This section determines, by SevenNet-l3i5 calculations in SevenNet 0.13.0, the pressure that brings the mean nearest-neighbour distance of Ca3HfTiO7 (I4mm) to 2.0435 Å with a tolerance of 0.0030 Å. Only the settings 0, 4, 8, 12 and 16 GPa are available for these runs.

The first run, at 0 GPa, gives 2.0861 Å. It is known that pressure usually brings the atoms closer together. With the present value too high, the search therefore moves to 8 GPa, which returns 2.0573 Å. On a linear estimate from the two most recent runs, the target lies near 11.8 GPa. A run at 12 GPa, the nearest available setting, gives 2.0448 Å. This is within tolerance of the target, so the search ends here.